### Selection from crystals that contain tellurium by Debye temperature

Which of 9 crystals that contain tellurium has a Debye temperature of 277.32 K, within 4.00 K? The Debye temperature is calculated for one candidate at a time with LDA in Quantum ESPRESSO. Each candidate's mean atomic mass is available in advance, as listed here.

\begin{tabular}{lr}
\hline
candidate & mean atomic mass (u) \\
\hline
SnTe (rock salt) & 123 \\
Zn4TeSe2S (Amm2) & 72 \\
ZnCd2HgTe4 (P-4m2) & 125 \\
Rb2Te (antifluorite) & 100 \\
CdTe (rock salt) & 120 \\
Zn2TeSe (P3m1) & 84 \\
HgTe (rock salt) & 164 \\
Zn4TeSe3 (P-43m) & 78 \\
SrSn3Te4 (Pm-3m) & 119 \\
\hline
\end{tabular}

The choice follows a trend seen in earlier results for crystals that contain tellurium: where the mean atomic mass is higher, the Debye temperature is mostly lower. The first candidate is HgTe, with a calculated Debye temperature of 166.23 K. The result falls short of the target. Next is a crystal with a lower mean atomic mass, Rb2Te (100 u), which gives 119.05 K. With Rb2Te, the result went the wrong way, so the mean atomic mass is not all that counts. The search goes on from here. Since the value is below the target, a candidate with a lower mean atomic mass follows: Zn4TeSe2S, at 72 u. Result: 279.86 K. This crystal meets the criterion, so no further candidates are checked.